At which pressure does the lattice parameter c of Hf3TiO8 (Pmmm) come to 7.025 Å, within 0.002 Å? The question is addressed by calculations with r2SCAN, carried out in VASP. Calculations are available only at 0, 1.5, 3 and 4.5 GPa, so the question can be answered only for these settings.

For the first run, at 4.5 GPa, the value obtained is 6.988 Å. As the result is too low and pressure usually shortens the lattice parameters, the search moves to 1.5 GPa. That run gives 7.012 Å. From a straight line through the latest two points, the target is expected at about -0.1 GPa. The next run therefore uses 0 GPa, the closest available setting, and yields 7.025 Å. This lies within the tolerance, and the search ends.